Progress on a search of point defects in crystals that contain silicon by substitution energy

Which of the 12 point defects in crystals that contain silicon reaches a substitution energy of 1.333 eV, within 0.090 eV? We answer this by calculating candidates one at a time with SevenNet-l3i5 in SevenNet. Below are the values of change in volume per atom for all candidates, as obtained in earlier calculations.

```
candidate,crystal structure,defect,change in volume (%)
Si3Ge3N8,P31c,"Sb-doped, cell of 28 atoms",2.6
Si2GeSnC2,P3m1,"B-doped, cell of 36 atoms",0.6
NiSi2,fluorite,"Ga-doped, cell of 24 atoms",0.5
Ni2PdPtSi4,Pm,"Au-doped, cell of 32 atoms",0.9
Ni2Si3,P6_3/mmc,"Al-doped, cell of 30 atoms",2.4
Si2GeSn,P3m1,"Pb-doped, cell of 36 atoms",0.7
TiSiO4,C2,"Al-doped, cell of 36 atoms",1.7
Si4SnC5,P3m1,"Bi-doped, cell of 40 atoms",1.2
Si4GeSn3,Cm,"Bi-doped, cell of 32 atoms",2.6
CePd2Si2,I4/mmm,"Ga-doped, −1.6% biaxial strain in the (001) plane, cell of 25 atoms",0.6
MoSi2,I4/mmm,"V-doped, cell of 27 atoms",-0.7
W3Si4Ge2,C2/m,"Al-doped, cell of 27 atoms",0.5
```

A useful guide comes from earlier results for point defects in crystals that contain silicon: where the change in volume per atom is larger, the substitution energy is mostly higher as well.

1. A first run for Al-doped Ni2Si3 yields 1.667 eV.
2. That is too high, so the next candidate should have a smaller change in volume per atom. We chose Al-doped TiSiO4, whose change in volume per atom is 1.7 %, and it gives 1.308 eV.

This crystal is the one we were looking for, so the search stops here.